The search covers 14 crystals of space group Cmc2_1 that contain oxygen. The goal is a band gap on the k-point mesh of 1.64 eV within 0.07 eV, calculated for each candidate in turn with PBE+U in VASP. Zero stands for any gap under 0.1 eV.

For each candidate we already know the formation energy from previous calculations, as the table shows.

```
candidate   formation energy (eV/atom)
SrInCo4O7                        -1.70
SrNb2Co2O9                       -2.42
SrV2Ru2O9                        -1.99
Y3CoO6                           -3.33
YSc2CrO6                         -3.48
Lu3CrO6                          -3.58
SrMn4AlO7                        -2.31
BaYCo4O7                         -2.12
Ca3Cr2O7                         -2.75
Lu3CoO6                          -3.38
Mg3Mn2O7                         -2.44
BaNb2Mn2O9                       -2.66
SrCrFeO4                         -2.23
Mn3Al2InO9                       -2.32
```

We pick candidates with a simple rule that holds for crystals of space group Cmc2_1 that contain oxygen: a higher formation energy usually comes with a smaller band gap on the k-point mesh.

You start with Ca3Cr2O7, which gives 1.30 eV.

The result lies below the target. You move to a lower formation energy and pick Lu3CoO6 (-3.38 eV/atom), which yields 1.60 eV.

That matches the target of 1.64 eV, and the search ends after two runs.